SrS (rock salt): setting the band gap by pressure

The question is which pressure brings the band gap of SrS (rock salt) to 2.878 eV, within 0.010 eV. Calculations with r2SCAN in VASP 6.6.1 answer it. The available settings are 0, 1.5, 3 and 6 GPa. No others can be run.

First setting: 0 GPa. Result: 2.903 eV.

The first setting lay at the edge of the range. The resulting value was too high. The search could only continue in one direction. It continued with 1.5 GPa. The value there is 2.847 eV.

The search ends without a match. The target of 2.878 eV lies between the results for 0 GPa and 1.5 GPa. Both results fall outside the tolerance. 0 GPa comes closest, with 2.903 eV. Linear interpolation puts the target at about 0.7 GPa.